Here we search for the strain along [010] under uniaxial stress that gives Si3Sn (Pmma) a volume per atom of 23.94 Å³, to within 0.02 Å³. The calculations are done with PBE, using VASP 6.6.1. The settings available to us are limited to 0, +1.5, +3 and +4.5 %, so the search has to stay within these values.

The search starts at 0 %, where the result is 23.73 Å³. The value so far is too low. We know that stretching a crystal usually gives it more volume, so the next setting should lie on the side this points to. We try +3 %, which gives 24.01 Å³.

The results at 0 % and +3 % lie on either side of the target. A setting between them, +1.5 %, is the natural next choice. It gives 23.89 Å³. The search stops here with no match. A straight line between the results for +1.5 % and +3 % reaches 23.94 Å³ at about +2.1 %, but those two neighbouring settings are the nearest we can use, and neither result is within the tolerance. The closer one is +1.5 %, at 23.89 Å³.